The question here is which biaxial strain in the (0001) plane brings the density of NbN (WC type) to 8.30 g/cm³, within 0.02 g/cm³. We answer it with PBE calculations in GPAW. The choice is limited to the settings that can actually be calculated, namely -1, 0, +1 and +2 %.

To begin with, a run at +2 % gives 7.90 g/cm³. Physics gives a clear hint here, since stretching a crystal usually lowers its density. As the value so far is too low, the next step is 0 %, which yields 8.17 g/cm³.

On a straight line through the last two points, the target sits at about -1.0 %. The closest setting available is -1 %, with a result of 8.31 g/cm³. That is within the tolerance, so the search ends here after three runs.